Among 10 crystals of space group P4/mmm, one with an elastic constant C13 of 181 GPa within 6 GPa is sought. Candidates are calculated one after another using PBEsol in Quantum ESPRESSO 7.5. From earlier calculations, the candidates have the following values of formation energy.

```
candidate  formation energy (eV/atom)
WMo3                           −0.010
Sr2ScTaO6                      −3.238
TiAl2Co                        −0.490
SrCaPCl                        −1.628
SrZrAl2O6                      −3.044
AgMo3                           0.420
TiAl2Ru3                       −0.694
K2TaNbO6                       −2.682
SrAgO2                         −1.554
TiNbAsC                        −0.246
```

Among crystals of space group P4/mmm, a higher formation energy has in earlier results mostly gone together with a higher elastic constant C13, and the selection follows this relation.

For the first candidate, TiAl2Ru3, the calculation gives 153 GPa. The value lies below the target. The search therefore moves to TiNbAsC, with a higher formation energy of −0.246 eV/atom, and obtains 67 GPa. The result for TiNbAsC moved away from the target, contrary to the rule of thumb, so the formation energy does not determine the outcome alone. The search continues. A result below the target calls for a crystal with a higher formation energy. The next candidate, AgMo3 (0.420 eV/atom), gives 188 GPa. A straight line through the last two results places the target at a formation energy of about 0.381 eV/atom. Of the remaining candidates, WMo3 comes closest (−0.010 eV/atom) and gives 184 GPa. With its result inside the tolerance, this crystal is the one sought, and no further candidates are examined.